Using PET-OMat-S in UPET 0.3.1, runs on TiTaNbCo9 (P4mm) are made at several values of biaxial strain in the (001) plane until the density comes to 9.776 g/cm³, within 0.020 g/cm³. The accessible settings are limited to -2, -1, 0, +1 and +2 %, and the answer is therefore confined to these values.

The initial run at 0 % returned 9.954 g/cm³. Since the value so far is too high and stretching a crystal usually lowers its density, the search continued with +2 %. This run gave 9.785 g/cm³. The target is thus met within the tolerance, and the search concludes.